We search 11 films with (010) faces for an electron affinity of 4.05 eV, within 0.02 eV, running r2SCAN in GPAW on a single candidate at each step. Before these calculations, we relax all crystal structures with PBE. Earlier calculations give the band gap of each candidate, as listed below.

```
candidate,crystal structure,film,band gap (eV)
HfSnO4(010),P2_1/m,7.0 Å,3.376
LiBC5(010),Amm2,11.5 Å,0.331
Ga5SbAs4(010),Cm,4.1 Å,1.655
Ga3AlN4(010),Cm,4.8 Å,1.780
AlGa2N3(010),Imm2,9.5 Å,2.430
Ga3As2P(010),Imm2,18.0 Å,1.281
AlGaSbAs(010),Cm,4.2 Å,1.914
Li2ZrO3(010),C2/c,13.6 Å,3.374
Ga4SbAs2P(010),Cm,8.2 Å,1.282
Al2GaAsP2(010),Imm2,17.8 Å,1.319
Al3GaAs3P(010),Cm,4.0 Å,2.253
```

Among films with (010) faces, a larger band gap mostly goes with a smaller electron affinity, according to earlier results. The search uses this to choose among the candidates.

First, we calculate Ga5SbAs4(010) and obtain 3.76 eV.

To bring the result up toward the target, we choose a smaller band gap: Ga3As2P(010) with 1.281 eV, giving 3.99 eV.

The result lies below the target. We move to a smaller band gap and take LiBC5(010) (0.331 eV), which yields 5.00 eV.

After three runs, the search stops without a crystal that meets the target of 4.05 eV. The trend in the results and the guiding rule point to band gap between 0.331 eV and 1.281 eV. No remaining candidate lies in that interval. Ga3As2P(010) comes closest, with 3.99 eV.